The maximum atomic spin moment of 11 crystals that contain ruthenium is calculated one by one with r2SCAN (unnamed code) until one reaches 2.0 μB within 0.1 μB. Earlier calculations give the following mean nearest-neighbour distance for the candidates.

```
candidate   structure  mean nearest-neighbour distance (Å)
Ba2RuBO6        Fm-3m                               2.0291
Sr2RuPbO6      P4/mmm                               2.1644
Ba2TlRuO6       Fm-3m                               2.1800
FeRu2Sn       Heusler                               2.6779
Sr3Ti2RuO9     P4/mmm                               2.1103
VFeRu2        Heusler                               2.5822
Sr2ZrRuO6        I4/m                               2.1214
Ba2TaRuO6      P4/mmm                               2.1535
MnAlRu2       Heusler                               2.5750
NbRuO4          I-4m2                               1.9974
Sr2TiRuO6       Fm-3m                               2.1134
```

Among crystals that contain ruthenium, those with a larger mean nearest-neighbour distance have mostly had a larger maximum atomic spin moment in earlier results, so the search uses mean nearest-neighbour distance as a guide. The first candidate, FeRu2Sn, gives 3.4 μB. Too high, so the search moves to a smaller mean nearest-neighbour distance. Ba2TlRuO6, with 2.1800 Å, gives 1.8 μB. Below target, so larger mean nearest-neighbour distance next: MnAlRu2, mean nearest-neighbour distance 2.5750 Å, gives 2.9 μB. Search closed without a match. From the results so far and the rule guiding the search, the wanted crystal should have a mean nearest-neighbour distance between 2.1800 Å and 2.5750 Å. None of the untried candidates falls in that range. Closest result: Ba2TlRuO6, at 1.8 μB. Stopped after three runs.